Among 12 crystals of two elements, we seek one whose maximum zone-centre phonon frequency without LO shift is 197.6 cm⁻¹ within 10.0 cm⁻¹, calculating candidates one by one with optB88-vdW in SIESTA 5.4.2. For each candidate, the volume per atom is known from earlier calculations and appears in the following table.

```
candidate     structure  volume per atom (Å³)
HfC           rock salt                 12.56
RhPb             P6/mmm                 22.10
VSi2             I4/mmm                 13.14
TaB2             P6/mmm                  9.30
NiSi2          fluorite                 13.75
Ti2Co      antifluorite                 16.07
TaAl3            I4/mmm                 16.12
TiPt3        Cu3Au type                 15.44
Zr2Ni            I4/mcm                 18.15
K2Te       antifluorite                 44.68
NaBi             P4/mmm                 29.07
IrSi2          fluorite                 15.98
```

Among crystals of two elements, a larger volume per atom mostly goes with a lower maximum zone-centre phonon frequency without LO shift, according to earlier results. The search uses this trend to pick the next candidate.

1. Calculation starts with Zr2Ni, whose maximum zone-centre phonon frequency without LO shift comes out at 241.2 cm⁻¹.
2. Since the result exceeds the target, the next choice is RhPb, whose volume per atom of 22.10 Å³ is larger. It yields 192.9 cm⁻¹.

This is the crystal sought, and the search ends.